### Tuning the volume per atom of LiIn2Ru (Heusler) by biaxial strain in the (110) plane

This section reports on a search for the biaxial strain in the (110) plane at which LiIn2Ru (Heusler) attains a volume per atom of 17.57 Å³, with a tolerance of 0.05 Å³. All runs use PBEsol in the unnamed plane-wave code. Runs are possible at 0, +1.5, +3 and +4.5 % and at no other settings.

The initial run was made at 0 % and produced 16.59 Å³.

Because stretching a crystal usually gives it more volume, a value that is too low indicates which side of the range to pursue. The run at +3 % was chosen on that basis and yields 17.22 Å³.

A straight line through the last two runs reaches the target at about +4.7 %. The nearest available setting is +4.5 %, which gave 17.54 Å³.

This value agrees with the target of 17.57 Å³ within the tolerance, and the search ends here.